### Screening of crystals that contain tin for a target volume per atom

The task was to find which of 9 crystals that contain tin had a volume per atom of 21.370 Å³, within 0.500 Å³. The volume per atom was calculated with LDA in VASP for one candidate at a time. Before the search began, the mean atomic mass of each candidate was known. It is given below.

| candidate | structure | mean atomic mass (u) |
|---|---|---|
| V6SnPb | Pm-3 | 78.9 |
| SiGe3Sn2 | P3m1 | 80.6 |
| Ba2TiSnO6 | Pmm2 | 53.7 |
| ZnSnN2 | P2_1/c | 53.0 |
| Sr2HfSnO6 | Fm-3m | 56.8 |
| BeSnAs2 | I-42d | 69.4 |
| CdSnO3 | C2/m | 55.8 |
| Ni3Sn2Sb2 | Cm | 93.9 |
| SiGeSn2Te8 | P-42m | 113.2 |

Among crystals that contain tin, a higher mean atomic mass had mostly come with a larger volume per atom in earlier results, so this trend was followed when picking candidates.

The search began with Ba2TiSnO6. Its volume per atom came out as 13.018 Å³. To bring the value up, a candidate with a higher mean atomic mass was needed. The choice was SiGe3Sn2, at 80.6 u, and its result was 25.775 Å³. A linear estimate from the last two results placed the target at a mean atomic mass of about 71.3 u. The nearest candidate left was BeSnAs2 (69.4 u), which gave 21.515 Å³. This matched the target of 21.370 Å³, and the search was stopped.